### A target density among crystals of three elements

Let's find which of 14 crystals of three elements reaches a density of 8.5 g/cm³, within 0.2 g/cm³. The density of each candidate comes from PBE in SIESTA 5.4.2, one at a time. Here's the mean atomic mass of each candidate, known before we start.

| candidate | mean atomic mass (u) |
|---|---|
| Mg5Zn5Au2 (Pm) | 70 |
| In5AsN4 (Imm2) | 71 |
| InAuO (Cmme) | 109 |
| NbSiC2 (P3m1) | 36 |
| Na3SbSe4 (I-43m) | 63 |
| Pb4Te3S (Cmmm) | 155 |
| HfGe2N4 (R3m) | 54 |
| GaAlP2 (P3m1) | 40 |
| Li3PO4 (I4/mmm) | 14 |
| ZrWO5 (Pmn2_1) | 51 |
| TaV3O8 (Cmmm) | 38 |
| TiSi2O6 (C2) | 22 |
| YAlO3 (Pnma) | 33 |
| ReW2O9 (P-3m1) | 58 |

The choice is guided by earlier results for crystals of three elements, in which a higher mean atomic mass mostly came with a higher density. Let's begin with ReW2O9. Its density is 6.9 g/cm³. The result is below the target, so we pick a crystal with a higher mean atomic mass, namely In5AsN4 at 71 u, and get 6.3 g/cm³. The rule of thumb doesn't hold for In5AsN4: the result got further from the target, so other things matter besides the mean atomic mass. Since that's too low, we look for a higher mean atomic mass. For InAuO the mean atomic mass is 109 u, and the result is 8.4 g/cm³. That is within the tolerance, so this crystal is the one we were looking for, found after three runs.